Setting the density of GaInSbN (R3m) by biaxial strain in the (0001) plane

The aim is the biaxial strain in the (0001) plane at which the density of GaInSbN (R3m) comes to 5.999 g/cm³, within 0.010 g/cm³. The runs use PBEsol in VASP. Calculations are available only at 0, +0.8, +1.6 and +2.4 %.

A first calculation at 0 % returns 6.200 g/cm³. So far the result is too high. Because stretching a crystal usually lowers its density, the search moves to +0.8 %. The result there is 6.136 g/cm³.

A straight line through the last two runs reaches the target at about +2.51 %. The nearest available setting, +2.4 %, gives 6.004 g/cm³. The result lies close enough to 5.999 g/cm³, within the tolerance, and the search is complete.